Finding the share of Si replaced by Ta that gives SiGe (zinc blende) the wanted lattice parameter a

Here's a search for the share of Si replaced by Ta at which SiGe (zinc blende) has a lattice parameter a of 5.56 Å (tolerance 0.01 Å). All runs are r2SCAN, done in GPAW. Keep in mind that runs are only possible at 0, 25, 75 and 100 %, so the answer has to be one of those settings.

The first setting tried is 75 %, which gives 5.79 Å.

The value is above the target, but a single run doesn't show the direction. A second run at 0 % gives 5.56 Å. Good enough, as it's inside the tolerance, and the search ends there.